Calculations with LDA in GPAW 26.7.0 were used to find the biaxial strain in its plane giving SnO (single layer) a band gap of 2.346 eV, within 0.030 eV. Before these calculations, the structures had been relaxed with PBEsol. Runs were possible only at the following settings: 0, +1, +2 and +4 %.

The run at +1 % came first and gave 2.833 eV. Too high so far. One run alone could not show the direction, and a second was made at 0 %, with 2.950 eV. A straight line through the last two runs reached the target at about +5.2 %. The nearest setting available, +4 %, gave 2.342 eV. The result fell within the tolerance, and no further runs were needed.